# Which pressure gives C (diamond) the wanted band gap

We search for the pressure that brings the band gap of C (diamond) to 4.406 eV, allowing 0.005 eV, using r2SCAN in VASP 6.6.1. Only the settings 0, 5, 10, 15 and 20 GPa can be computed, and the search is restricted to them.

A first run at 0 GPa yields 4.330 eV. Run one was made at the edge of the available settings. Its value was too low, which leaves settings on one side only. Setting 5 GPa comes next and gives 4.355 eV.

Drawing a straight line through the last two points gives about 15.2 GPa. The nearest setting we can use, 15 GPa, yields 4.403 eV. The result is close enough to 4.406 eV, and no further runs are needed.